Which biaxial strain in the (010) plane brings the density of FeCo (Cmm2) to 7.920 g/cm³? We accept results within 0.020 g/cm³. Each run is done with LAMMPS at the MEAM level. Runs are only possible at 0, +1.5, +3 and +4.5 %.

The first run, at 0 %, gives 8.360 g/cm³. The last result is too high. The relevant physics is that stretching a crystal usually lowers its density. +1.5 % lies on the side this suggests. Its result is 8.204 g/cm³. A straight line through the last two points hits the target near +4.2 %. Running at +4.5 %, the closest setting, gives 7.917 g/cm³. This value is close enough to the target of 7.920 g/cm³. The search took three runs.

Here is the full list of runs. The order is the order in which they were made.

\begin{tabular}{lr}
\hline
strain (\%) & density (g/cm³) \\
\hline
0 & 8.360 \\
1.5 & 8.204 \\
4.5 & 7.917 \\
\hline
\end{tabular}